The ionisation energy of films with (010) faces: locating a crystal with a wanted value

The question is which of 11 films with (010) faces has an ionisation energy of 5.02 eV, within 0.08 eV. It is answered by calculating the ionisation energy of the candidates one by one, with PBEsol in GPAW with local orbitals.

Earlier calculations have provided the band gap of all candidates. They are collected in the following table.

| candidate | crystal structure | film | band gap (eV) |
|---|---|---|---|
| CuBiS2(010) | Pnma | 9.7 Å | 0.456 |
| BiSbTe4(010) | C2/m | 4.6 Å | 0.399 |
| Nb2O5(010) | Pmmn | 12.9 Å | 0.982 |
| Al3InN4(010) | Cm | 6.4 Å | 1.810 |
| AlInP2(010) | Pmc2_1 | 6.9 Å | 1.599 |
| AlGa2SbAs2(010) | Imm2 | 8.3 Å | 0.746 |
| Si2CN4(010) | P2_1/m | 6.9 Å | 0.848 |
| GeSnTe2(010) | Cm | 4.3 Å | 0.596 |
| LiGaS2(010) | Pna2_1 | 7.9 Å | 2.911 |
| SnSiO4(010) | Pc | 10.7 Å | 2.799 |
| Zn2Cd3S5(010) | Cm | 4.0 Å | 2.469 |

In earlier results for films with (010) faces, crystals with a larger band gap mostly showed a higher ionisation energy. Candidates are therefore picked with this trend in mind. First, AlGa2SbAs2(010) is calculated, and a value of 4.71 eV is found. The result lies below the target. For this reason Nb2O5(010) is taken next, as its band gap is larger (0.982 eV). A value of 5.83 eV is obtained. A linear estimate from the last two results gives a band gap of about 0.811 eV for the target. Among those left, Si2CN4(010) is nearest with 0.848 eV. It gives 5.07 eV. The crystal that was sought has thus been found.